Here's the question: at which thickness of a film with (100) faces does the density of states near the Fermi level of ZrHf4C5 (C2/m) reach 0.8 states/eV per atom, to within 0.1 states/eV per atom? We answer it with PBEsol calculations in Quantum ESPRESSO. Here the choice is fixed in advance: a run is possible at 4.7, 9.4, 14.1 and 18.9 Å and at no other setting.

The first run, at 14.1 Å, gives 0.4 states/eV per atom. Since the value is below the target and one run doesn't show the direction, we add a second run at 18.9 Å, which gives 0.3 states/eV per atom.

Since that was the wrong way, the next setting is 9.4 Å, on the other side, with 0.5 states/eV per atom. Right direction, but not far enough yet. Next is 4.7 Å, further along, with 0.8 states/eV per atom. Here the result is inside the tolerance, and the search is done after four runs.